### Target formation energy among crystals that contain tungsten

The question here is which of 13 crystals that contain tungsten has a formation energy of −0.1205 eV/atom, to within 0.0300 eV/atom. We calculate the formation energy for one candidate at a time with PBEsol in VASP 6.6.1.

Earlier calculations give the following mean nearest-neighbour distances for the candidates.

| candidate | mean nearest-neighbour distance (Å) |
|---|---|
| Pt2WTe6 (C2/m) | 2.687 |
| WPN3 (Amm2) | 1.710 |
| Nb3WC4 (Pm-3m) | 2.210 |
| AlWCO (P3m1) | 1.913 |
| TaNbW2 (P2/m) | 2.770 |
| ZrTi2WGe4 (I-4m2) | 2.558 |
| MnFeW2Si4 (Pmm2) | 2.395 |
| NbAl6W (Cmmm) | 2.688 |
| VW2CN2 (Cm) | 2.119 |
| WMo3 (Immm) | 2.714 |
| TiWGe (I4mm) | 2.707 |
| K2WCl6 (Fm-3m) | 2.594 |
| GaPt2W (Heusler) | 2.711 |

Earlier results for crystals that contain tungsten show that those with a larger mean nearest-neighbour distance mostly have a higher formation energy, which guides the choice.

Starting with VW2CN2, the result is −0.7046 eV/atom. Too low, then, so we look for a larger mean nearest-neighbour distance and pick Pt2WTe6 (2.687 Å). The result is −0.1346 eV/atom. That makes this the crystal we were after, and the search is complete.